## Dependence of the lattice parameter c of SiGe2C (P3m1) on pressure

The task is to locate the pressure for which the lattice parameter c of SiGe2C (P3m1) equals 11.752 Å, with a tolerance of 0.010 Å. All runs use r2SCAN in GPAW 26.7.0. Because the runs were restricted to 0, 4, 8, 12 and 16 GPa, intermediate settings are not considered here.

The first run, at 0 GPa, gives 11.997 Å. As the result is too high and pressure usually shortens the lattice parameters, the search moves to 8 GPa. That run gives 11.816 Å. A linear estimate based on the last two results gives about 10.8 GPa. At 12 GPa, the nearest available setting, the value is 11.751 Å. With this value inside the tolerance, no further runs are needed.